We want to find, among 13 films that contain zinc, a crystal whose work function is 4.774 eV, allowing 0.060 eV. The work function is calculated for one candidate after another with PBE in the unnamed plane-wave code.

Earlier calculations give the mean nearest-neighbour distance of each candidate, as listed below.

```
candidate          crystal structure                     film  mean nearest-neighbour distance (Å)
MnZnPd4(010)                  P2_1/m                    6.2 Å                                2.582
ZnCdO2(110)                   P4/mmm                    4.6 Å                                2.163
ZnSiBi2(11-20)                   R3m                    9.0 Å                                2.683
Li2MgZnAg4(10-10)               R-3m                    3.9 Å                                2.657
ZnPb(110)                  CsCl type                    7.8 Å                                3.128
LaZnNiSi(100)                   Cmmm                    8.3 Å                                2.543
MgZnPd2(101)                       –   9 Å, Mg at the surface                                2.629
ZrZnAgC2(100)                  I-4m2                    4.1 Å                                2.053
Mg3Zn4Cu2O9(010)                   –  15 Å, Cu at the surface                                1.950
ZnCu2PbS4(100)                   I-4                    8.3 Å                                2.316
Zn2Cu5(11-20)                   R-3m                    3.9 Å                                2.499
TiZn2Ni2Au(110)                 P4mm                    8.4 Å                                2.507
ZnSnN2(100)                   Pca2_1                   14.8 Å                                2.022
```

In earlier results for films that contain zinc, the mean nearest-neighbour distance and the work function mostly move in opposite directions: a larger mean nearest-neighbour distance tends to come with a smaller work function. This informs which candidate we take.

The first candidate is TiZn2Ni2Au(110), and its work function comes out as 4.517 eV.

Too low. The next candidate, ZnCu2PbS4(100), has a smaller mean nearest-neighbour distance of 2.316 Å and gives 4.573 eV.

We are below the target, so we move to a smaller mean nearest-neighbour distance and take ZnCdO2(110) (2.163 Å). The result is 4.793 eV.

This crystal satisfies the requirement, and we can stop after three runs.